At which pressure does the lattice parameter c of Ni6Ge2P (P-62m) reach 3.2119 Å, within 0.0030 Å? Calculations with PET-MAD-S 1.6 in UPET answer this. The choice is limited to 0, 2, 4 and 6 GPa, since runs are possible only there.

The first result, at 0 GPa, is 3.2514 Å. So far the result is too high, and pressure usually shortens the lattice parameters. The search therefore continues with 4 GPa, giving 3.2109 Å. That lies close enough to the target of 3.2119 Å, and the search stops here. By interpolation, the value 3.2119 Å itself lies at about 3.90 GPa.